We look for the biaxial strain in the (001) plane that brings the mean nearest-neighbour distance of WMoS6 (Amm2) to 2.267 Å, allowing a tolerance of 0.001 Å. The calculations use rVV10 in the unnamed plane-wave code. Since calculations could be done at 0, +1.5, +3 and +4.5 % only, the question must be answered among these values.

The first run, at 0 %, gives 2.252 Å.

The value so far is too low. Since stretching a crystal usually moves its atoms apart, the next setting to try is +3 %, which gives 2.267 Å.

This is within the tolerance, so the search ends here.